Searching over the strain along [100] under uniaxial stress for a target volume per atom in In5Te3S2 (I4/mmm)

Here the aim is to adjust the strain along [100] under uniaxial stress until the volume per atom of In5Te3S2 (I4/mmm) comes within 0.02 Å³ of 26.57 Å³. Each run is a calculation with PBEsol in VASP 6.6.1. The calculations can be carried out only at the following settings: -4.5, -3, -1.5 and 0 %.

To begin with, we try -3 %, and the result is 26.34 Å³.

Our result is too low, and we use what is known to decide the next step. As stretching a crystal usually gives it more volume, the appropriate setting is -1.5 %. With it we obtain 26.46 Å³.

Assuming a straight line through the two most recent points, we expect the target at about -0.1 %. The run at 0 %, the nearest available setting, gives 26.56 Å³.

Since this value is close enough to the target of 26.57 Å³, the search is complete. It took three runs.